The aim is to find, among 9 crystals that contain platinum, one whose mean nearest-neighbour distance equals 2.415 Å within 0.020 Å. Candidates are calculated one at a time with MACE-MPA-0, using MACE 0.3.16. The mean atomic mass of each candidate is already known and is listed below.

```
candidate         mean atomic mass (u)
Pt2RhIrO8 (Pmmm)                 67.77
PtS (P4_2/mmc)                  113.57
Al4PtIr2 (C2/m)                  98.21
PdPt (P4/mmm)                   150.75
MnFePd9Pt (P3m1)                105.30
Fe2Pt (R32)                     102.26
Pd5PtGe3 (Amm2)                 105.01
PdPt (Imm2)                     150.75
Fe3Ni5Pt4 (Pmmm)                103.44
```

Among crystals that contain platinum, a higher mean atomic mass mostly goes with a larger mean nearest-neighbour distance, according to earlier results. The search uses this trend.

1. For Fe3Ni5Pt4, the first candidate, the mean nearest-neighbour distance comes out as 2.600 Å.
2. Since the result exceeds the target, the next candidate has a lower mean atomic mass. This is Al4PtIr2 (98.21 u), which gives 2.517 Å.
3. The value is too high. We therefore turn to Pt2RhIrO8, whose mean atomic mass is lower at 67.77 u, and obtain 1.994 Å.

The results indicate that the wanted crystal should have a mean atomic mass between 67.77 u and 98.21 u, in line with the rule used to select candidates. None of the candidates not yet computed lies in this range. The closest value obtained was 2.517 Å, for Al4PtIr2, with 2.415 Å as the target. The search comprised three runs in total.